Among 15 point defects in crystals that contain oxygen, one with a defect formation energy of 2.0 eV, within 0.5 eV, is sought. Each candidate gets a separate PBEsol calculation in VASP 6.6.1. Earlier calculations provide these outward shifts of the neighbours for the candidates:

```
candidate	crystal structure	defect	mean outward shift of neighbours (Å)
ScBiSO2	P-6m2	Sc vacancy, cell of 29 atoms	0.37
Ba2HfNbO6	P4/mmm	O vacancy (next to 1 Hf and 1 Nb), cell of 29 atoms	0.01
CdO	Imm2	O vacancy, −1% biaxial strain in the (110) plane, cell of 31 atoms	-0.26
SiGeO4	P-42_1m	Si vacancy, cell of 23 atoms	0.10
Y2ScAlO6	R-3	Al vacancy, cell of 39 atoms	0.16
HfSn3O8	Pmmm	O vacancy (site 2 of 4), cell of 23 atoms	-0.06
Ba2TiMnO6	Fm-3m	O vacancy, cell of 29 atoms	0.11
MgZn2CdO4	R3m	O vacancy (next to 1 Cd and 3 Mg), cell of 31 atoms	-0.04
VGaHg4O8	F222	Hg vacancy (site 1 of 2), cell of 27 atoms	0.05
Sr5CdO6	Pmmm	Sr vacancy (site 1 of 3), cell of 23 atoms	0.15
MgZnCdO3	Cm	Mg vacancy, +1% biaxial strain in the (11-20) plane, cell of 23 atoms	0.16
NbIr2WO8	Cmmm	W-on-Ir antisite, cell of 24 atoms	-0.05
Al2GaInO6	R3	In-on-Al antisite (site 2 of 2), cell of 40 atoms	0.17
ZnCdW2O8	P2	W vacancy (6-fold site), cell of 23 atoms	0.24
Ba2TiSnO6	Fm-3m	Ba vacancy, cell of 29 atoms	0.05
```

For point defects in crystals that contain oxygen, earlier results show outward shift of the neighbours and defect formation energy mostly rising together. A larger outward shift of the neighbours therefore points to a higher defect formation energy.

1. The search starts with the Mg vacancy in MgZnCdO3, which gives 7.5 eV.
2. The value exceeds the target, which points to a smaller outward shift of the neighbours. The O vacancy in Ba2HfNbO6, with 0.01 Å, gives 6.5 eV.
3. This is too high, so the next candidate has a smaller outward shift of the neighbours: the O vacancy in HfSn3O8, at −0.06 Å. It gives 4.2 eV.
4. Since the result lies above the target, the O vacancy in CdO comes next, with a smaller outward shift of the neighbours of −0.26 Å. Its value is 2.3 eV.

This crystal is the one sought, and the search ends.